Among 8 crystals that contain scandium, one with a mean nearest-neighbour distance of 2.2564 Å (tolerance 0.0400 Å) is sought. The mean nearest-neighbour distance is calculated candidate by candidate using PBEsol in Quantum ESPRESSO 7.5. Each candidate's mean atomic mass is available beforehand and is given in the table.

```
candidate           mean atomic mass (u)
Sc2C (I4_1/amd)                    33.97
YScAl2O6 (Fm-3m)                   28.38
ScVMnCo (P4mm)                     52.44
ScAlO3 (R3)                        23.99
ScGaCu2O4 (P312)                   38.22
ScZrAl6 (Fm-3m)                    37.26
Sc2V (P-6m2)                       46.95
LaSc3 (Cu3Au type)                 68.44
```

Earlier results for crystals that contain scandium show that those with a higher mean atomic mass mostly have a larger mean nearest-neighbour distance, which guides the choice of candidate.

The first candidate is ScZrAl6, with a mean nearest-neighbour distance of 2.8771 Å. As the result is too high, the search moves to a lower mean atomic mass, choosing ScAlO3 (23.99 u). This gives 1.9287 Å. A linear estimate from the last two results points to a mean atomic mass of roughly 28.58 u. The closest remaining candidate is YScAl2O6, at 28.38 u, which gives 1.9710 Å. Since this lies below the target, the next candidate is Sc2C, with a higher mean atomic mass of 33.97 u. It gives 2.2505 Å. With this result the crystal sought has been found, and the search ends.